The question is which strain along [001] under uniaxial stress gives TiAl8CuRh2 (Cmmm) a volume per atom of 18.01 Å³, within a tolerance of 0.03 Å³. Each step is a calculation with PBE, carried out in GPAW 26.7.0. Runs are available at -1.5, 0, +1.5 and +3 % and at no other settings.

A first calculation at 0 % yields 17.80 Å³.

It is known that stretching a crystal usually gives it more volume. Since the value found so far is too low, the search shifts accordingly to +1.5 %, where the result is 18.01 Å³. That is within the tolerance, so the search ends there, after two runs.